Finding a crystal with a given formation energy among crystals of four elements

We have 11 crystals of four elements. We look for one with a formation energy of -3.191 eV/atom, within 0.100 eV/atom. Each candidate is calculated separately with PBEsol, using VASP 6.6.1. From earlier calculations, each candidate has a known mean nearest-neighbour distance. The table gives them.

```
candidate,structure,mean nearest-neighbour distance (Å)
AlGaIn2O6,Pm,1.960
TiNb2WO8,Cm,1.919
Pd6Pt2Si7Ge,Pm,2.434
Zr2V2ReW,C2/m,2.748
YGa2BN4,Pm,1.790
CuAg2Au3Sn2,Pn-3m,2.856
LaYBe2O5,Cc,1.773
HfTiAsC,P4/mmm,2.386
Ti2SnPbS6,P4/mmm,2.537
CaCu2GeTe4,I-4,2.633
Hf2NbAlO8,I-4,1.891
```

What do earlier results tell us? For crystals of four elements, the formation energy is mostly higher when the mean nearest-neighbour distance is larger. We pick candidates with this in mind.

1. Start with AlGaIn2O6. Its formation energy is -1.953 eV/atom.
2. The value exceeds the target. Next is LaYBe2O5, with a smaller mean nearest-neighbour distance, namely 1.773 Å. The calculation gives -3.218 eV/atom.

This crystal meets the target of -3.191 eV/atom. We stop after two runs.